We search 8 crystals of space group C2/m for a mean nearest-neighbour distance of 2.7299 Å, within 0.0300 Å. One candidate is calculated at a time, with PET-OMAD-S in UPET.

Candidates and their known mean atomic mass:

<table>
<tr><th>candidate</th><th>mean atomic mass (u)</th></tr>
<tr><td>Hf3Ti4N7</td><td>59</td></tr>
<tr><td>Zr2Cu</td><td>82</td></tr>
<tr><td>TiTa2VC4</td><td>64</td></tr>
<tr><td>TiIr3O8</td><td>63</td></tr>
<tr><td>YScN2</td><td>40</td></tr>
<tr><td>In4Au</td><td>131</td></tr>
<tr><td>TaPd5</td><td>119</td></tr>
<tr><td>Ta3WO8</td><td>71</td></tr>
</table>

Among crystals of space group C2/m, a higher mean atomic mass mostly goes with a larger mean nearest-neighbour distance. Earlier results show this, and the search uses it.

We start with Hf3Ti4N7. It gives 2.1380 Å. This falls short. The next candidate, TaPd5, has a higher mean atomic mass of 119 u. Its result is 2.7115 Å. This is the crystal the search looked for.